This entry tracks the search for the biaxial strain in the (001) plane that brings the density of MgGeSb2 (Pna2_1) to 4.544 g/cm³, within 0.006 g/cm³, using PET-OMat-S+D3(BJ) calculations in UPET 0.3.1. We only have calculations at -1, -0.5, 0, +0.5 and +1 %, so those are the settings to choose from.

Starting at 0 %, we get 4.532 g/cm³. The value so far is too low. Since stretching a crystal usually lowers its density, the next setting to try is -1 %, which gives 4.591 g/cm³. With the target between the values at -1 % and 0 %, the next run goes to -0.5 % and comes out at 4.561 g/cm³. Neither -0.5 % nor 0 % gives a result within the tolerance, although the target of 4.544 g/cm³ lies between them and no setting sits in between. The best available is 0 %, which gives 4.532 g/cm³. Drawing a straight line between the two results, the target would be reached at roughly -0.21 %.